Using optB88-vdW in SIESTA 5.4.2, we search for the biaxial strain in the (001) plane at which the in-plane stress of Mg2CdO3 (Immm) comes to −9.62 GPa, allowing a deviation of 0.90 GPa. The setting must come from the list -3, -1.5, +1.5 and +3 %, as these are the only values at which a run is possible.

At +1.5 %, the starting point, the calculation yields 4.26 GPa. The value so far is too high. Since more stretching needs more tensile stress, the next run moves to −1.5 %, which gives −4.69 GPa. A straight line through the last two runs reaches the target at about −3.2 %. The nearest available setting is −3 %, and it gives −9.78 GPa. This lies within the tolerance, and the search ends after three runs.